For BaLiBi (P-6m2), the thickness of a film with (11-20) faces is sought at which the mean nearest-neighbour distance equals 3.0062 Å within a tolerance of 0.0020 Å. The calculations are done with SevenNet-0 in SevenNet. Runs are possible at 4.9, 7.3, 9.7 and 12.1 Å, and at no intermediate or other setting.

The first run, at 9.7 Å, gives 3.0308 Å. The result lies above the target, and one run alone does not indicate the direction of change. A second run at 7.3 Å gives 3.0206 Å. The direction was correct but the step was insufficient. At 4.9 Å, further along, the result is 3.0071 Å. The result agrees with the target of 3.0062 Å within the tolerance, so the search is complete after three runs.